The runs below seek the biaxial strain in the (11-20) plane at which YScAl2O6 (P-3m1) has a volume per atom of 11.19 Å³, within 0.01 Å³. All of them were carried out with PBEsol in Quantum ESPRESSO 7.5. Calculations in this data set can be run only at -0.8, 0, +0.8 and +1.6 %, and no intermediate settings are available.

Starting at 0 %, the value obtained is 11.00 Å³.

The result up to here was too low. Given that stretching a crystal usually gives it more volume, the appropriate next setting was +1.6 %, and it gave 11.19 Å³.

That result lies close enough to the target of 11.19 Å³, and no further runs were needed.